**Determination of the strain along [0001] under uniaxial stress that yields a prescribed volume per atom in YSc2In2N5 (R3m)**

At which strain along [0001] under uniaxial stress does the volume per atom of YSc2In2N5 (R3m) come to 12.65 Å³, within 0.01 Å³? This is determined below with r2SCAN in VASP. The settings considered here are restricted to 0, +0.5, +1 and +1.5 %.

The search is begun at 0 %, where 12.58 Å³ is found. It is known that stretching a crystal usually gives it more volume. With the current value too low, the calculation was therefore repeated at +0.5 %, which yielded 12.61 Å³. A straight line through the last two runs reaches the target at about +1.17 %. The nearest available setting, +1 %, gives 12.65 Å³. With this value, the target of 12.65 Å³ is met within the tolerance, so the search was ended after three runs.